Searching crystals that contain silicon for a chosen band gap

This part looks for a crystal among 11 crystals that contain silicon whose band gap is 1.1 eV, with a tolerance of 0.1 eV. Candidates are calculated one after the other with PBEsol, using PySCF 2.15.1. Before these calculations, the crystal structures were relaxed with r2SCAN, which is another method. Before the search starts, the mean atomic mass of each candidate is known. The values are given below.

```
candidate    structure  mean atomic mass (u)
Si2PbC3         P6_3mc                    50
Si3GeSnC3         P3m1                    39
Si7Sn            I-42m                    39
Si5GeC6           P3m1                    24
Ta12Si2GeSn       Fm-3                   151
TaNb3Si3Ge          Pm                    77
RuSi             P2_13                    65
W2MoSi6           C222                    70
WSiGe           P3_212                    95
SiGe              P3m1                    50
TiSiC2            P3m1                    25
```

Among crystals that contain silicon, the band gap has mostly been found to decrease as the mean atomic mass becomes higher in earlier results, so this helped decide which candidate to try next.

For the first candidate, RuSi, the calculated band gap is 0.2 eV.

Since the result is below the target, a crystal with a lower mean atomic mass is chosen next. This is Si5GeC6, whose mean atomic mass is 24 u, and it gives 1.7 eV.

Since the result is above the target, a crystal with a higher mean atomic mass is chosen next. This is Si2PbC3, whose mean atomic mass is 50 u, and it gives 0.5 eV.

The value is too low. The next choice is therefore Si3GeSnC3, which has a lower mean atomic mass of 39 u, and its result is 0.0 eV.

Against the rule of thumb, Si3GeSnC3 gives a value further from the target. So the mean atomic mass is only a rough guide, and more candidates are tried. Since the result is below the target, a crystal with a lower mean atomic mass is chosen next. This is TiSiC2, whose mean atomic mass is 25 u, and it gives 1.1 eV.

With this value inside the tolerance, this crystal is the one that was looked for.